**The net spin moment per atom of crystals that contain ruthenium and the closest match to a target**

Among 13 crystals that contain ruthenium, which one reaches a net spin moment per atom of 2.35 μB within 0.10 μB? PBE+U calculations in VASP 6.6.1 test one candidate at a time. Earlier calculations give the volume per atom of each candidate:

| candidate | structure | volume per atom (Å³) |
|---|---|---|
| GdRu4B4 | P4_2/n | 12.5 |
| Co5RuO8 | Cm | 10.9 |
| Sr3VRu2O9 | P6_3/mmc | 12.5 |
| Gd4MgRu | F-43m | 28.1 |
| Mn2RuO4 | Cmce | 11.7 |
| Gd4ScRu24 | I-43m | 15.8 |
| Ca3VRuO7 | I4mm | 12.2 |
| Cr4Ru2O11 | C2/m | 11.0 |
| GdRu2GeB | Cmcm | 16.4 |
| Ba4CrRuO8 | P4/mmm | 15.5 |
| Eu5Al2Ru3 | I2_13 | 25.5 |
| V3RuO9 | C2/c | 16.3 |
| EuRu2GeC | Cmcm | 16.6 |

Among crystals that contain ruthenium, a larger volume per atom has mostly gone with a larger net spin moment per atom in earlier results, and the search uses this as a guide. For the first candidate, V3RuO9, the net spin moment per atom comes out as 0.08 μB. This is too low, so the next candidate has a larger volume per atom: Eu5Al2Ru3, at 25.5 Å³. It gives 3.50 μB. The value is too high. With a smaller volume per atom of 16.6 Å³, EuRu2GeC is next and gives 1.38 μB. No untried candidate has a volume per atom between 16.6 Å³ and 25.5 Å³, the range in which the results and the search rule place the wanted crystal. The search therefore stops without a find. Of the crystals computed, EuRu2GeC came closest, at 1.38 μB.